### Matching a wanted elastic constant C44 among crystals of space group R3m

This report tracks a search among 9 crystals of space group R3m for an elastic constant C44 of 95 GPa within 5 GPa, using PET-OMat-S in UPET, one candidate per run.

Earlier calculations have already provided the mean nearest-neighbour distance of every candidate:

```
candidate,mean nearest-neighbour distance (Å)
Sc4AlIn2N7,2.24
GaIn4N5,2.12
K4MgAsP,2.97
Hf3V2CN4,2.18
VInAsN,2.25
CoNi2Cu2,2.48
Zn3Cd2TeS4,2.45
TiNb3C2N2,2.19
BaHfCCl,2.55
```

Earlier results for crystals of space group R3m show that those with a larger mean nearest-neighbour distance mostly have a lower elastic constant C44. This guides the choice.

The first calculation, for BaHfCCl, gives 26 GPa.

Below target. The next candidate, Sc4AlIn2N7, has a smaller mean nearest-neighbour distance of 2.24 Å and gives 97 GPa.

This crystal is therefore the one looked for. Search complete after two runs.